How the share of W replaced by Mo sets the formation energy of NbW3Se5S3 (Pm)

The aim here is to find the share of W replaced by Mo at which NbW3Se5S3 (Pm) has a formation energy of -0.78 eV/atom, to within 0.01 eV/atom, using PBE+D3(BJ) in VASP. Runs are only possible at the following settings: 0, 33.3, 66.7 and 100 %.

The first run, at 0 %, gives -0.76 eV/atom.

Next came 66.7 %, which gave -0.81 eV/atom. It was chosen because the first run, made at the outermost setting, had produced a value that was too high, leaving only the settings on one side.

A linear estimate from the last two results puts the target near 27 %. We therefore run at 33.3 %, the closest available setting, and obtain -0.79 eV/atom.

That is within the tolerance, so the search stops here.